## Search of crystals that contain ruthenium for a target Fermi velocity

Which of 9 crystals that contain ruthenium has a Fermi velocity of 4.93 ×10⁵ m/s within 0.10 ×10⁵ m/s? Candidates are calculated one at a time with r2SCAN in the unnamed plane-wave code. Structural relaxation was done separately, with PBE, prior to these calculations.

For guidance, the already known mean atomic mass of the candidates is tabulated below.

| candidate | structure | mean atomic mass (u) |
|---|---|---|
| NiAgRu | Fmm2 | 89.2 |
| MnCoRu2 | Imm2 | 79.0 |
| MnRu3 | Cmmm | 89.5 |
| HgRuBiP | R3m | 135.4 |
| NiCuRu | Fmm2 | 74.4 |
| Fe2NiRu | P4/mmm | 67.9 |
| CoNi2Ru | C2/m | 69.3 |
| ZnRuBiP | R3m | 101.6 |
| NiCu2Ru | Cm | 71.7 |

For crystals that contain ruthenium, earlier results show that those with a higher mean atomic mass mostly have a higher Fermi velocity. The next candidate is chosen on this basis. Candidate 1: MnCoRu2. Result: 3.00 ×10⁵ m/s. The last value is too low. Moving to a higher mean atomic mass, the next candidate is MnRu3, with 89.5 u. It gives 4.94 ×10⁵ m/s. This crystal meets the target of 4.93 ×10⁵ m/s within tolerance. The search ends after two runs.